### Screening of crystals of space group C2/m for a wanted Fermi velocity

Among 11 crystals of space group C2/m, one with a Fermi velocity of 11.3 ×10⁵ m/s, within 0.2 ×10⁵ m/s, is sought. The Fermi velocity is calculated for one candidate after another with PBEsol in VASP.

The candidates are listed below together with their volume per atom, taken from earlier calculations.

<table>
<tr><th>candidate</th><th>volume per atom (Å³)</th></tr>
<tr><td>Co2PtIr</td><td>12.79</td></tr>
<tr><td>Ni2PdPt</td><td>12.85</td></tr>
<tr><td>FeCo2Ni</td><td>10.69</td></tr>
<tr><td>FeCo2Pt</td><td>12.24</td></tr>
<tr><td>HfNbRe2</td><td>16.30</td></tr>
<tr><td>Co2CuRu</td><td>11.40</td></tr>
<tr><td>FeCo2Pd</td><td>12.02</td></tr>
<tr><td>GaPb</td><td>24.09</td></tr>
<tr><td>Al2CuRh</td><td>13.51</td></tr>
<tr><td>CoNi3</td><td>10.37</td></tr>
<tr><td>Cu3Ru</td><td>12.01</td></tr>
</table>

Among crystals of space group C2/m, a higher Fermi velocity is mostly seen where the volume per atom is larger, according to earlier results. This guides the selection.

The search starts with FeCo2Pd, giving 2.7 ×10⁵ m/s.

Too low a value is obtained, so the search moves to a larger volume per atom. For GaPb, with 24.09 Å³, the result is 11.2 ×10⁵ m/s.

This crystal matches the target of 11.3 ×10⁵ m/s, and the search is stopped.